## Electron affinity of films that contain lithium: search for a set value

Task: among 10 films that contain lithium, find one with an electron affinity of 1.5 eV (tolerance 0.2 eV). Method: PBEsol, in the unnamed plane-wave code, one candidate per run.

The table lists the band gap of each candidate as obtained in earlier calculations.

| candidate | crystal structure | film | band gap (eV) |
|---|---|---|---|
| LiH(110) | rock salt | 7.0 Å | 2.7 |
| Li2HCl(10-10) | R-3m | 3.8 Å | 3.3 |
| NaLi2Sc3N3Cl3(010) | Cm | 5.0 Å | 2.1 |
| LiBr(001) | – | 14 Å, Li at the surface | 4.9 |
| LiCuBrCl(11-20) | P3m1 | 15.5 Å | 1.9 |
| Li2NbBiO6(11-20) | R-3 | 7.8 Å | 1.1 |
| Li5NCl2(11-20) | R-3m | 7.2 Å | 1.6 |
| Li2MgZrO4(100) | I-4m2 | 6.3 Å | 2.9 |
| NaLiAl2Se4(100) | C222_1 | 9.1 Å | 1.2 |
| LiAgF4(001) | P2_1/c | 4.0 Å | 1.7 |

Earlier results for films that contain lithium show that those with a larger band gap mostly have a smaller electron affinity. This guides the choice among the candidates.

Run 1, LiAgF4(001): 6.5 eV.

Too high. Next candidate, larger in band gap: LiBr(001) (4.9 eV), with 1.7 eV.

The target is 1.5 eV, and this crystal meets it. Total: two runs.